Screening crystals that contain zinc by electronic permittivity

We calculate the electronic permittivity of 12 crystals that contain zinc one after another, with r2SCAN in the unnamed plane-wave code, until one lands within 0.10 of 4.18. Each candidate already has a calculated band gap. The values are these:

| candidate | structure | band gap (eV) |
|---|---|---|
| Zn3BeS4 | P-43m | 3.39 |
| ZnCu2SiS4 | Pmn2_1 | 1.79 |
| Mg2ZnC3N6 | C2/m | 3.45 |
| ZnAlNO | Pmc2_1 | 2.48 |
| ZnSiO3 | R-3 | 4.72 |
| CaMg2ZnCd2S6 | Cm | 2.64 |
| Ca2ZnN2 | I4/mmm | 1.01 |
| Mg2ZnHgTe3S | Cm | 1.46 |
| ZnSnO3 | R-3 | 2.20 |
| ZnGeO3 | R-3 | 3.20 |
| ZnAlGaSe4 | I-4 | 2.54 |
| Zn3Be3Te4Se2 | P1 | 2.35 |

For crystals that contain zinc, earlier results link a larger band gap to a lower electronic permittivity in most cases. The search uses this to pick candidates. The first candidate is Ca2ZnN2, with an electronic permittivity of 5.73. The value is too high. Next comes ZnSnO3, with a larger band gap of 2.20 eV, and it gives 4.25. That is within the tolerance, so this crystal is the one sought. The search stops here.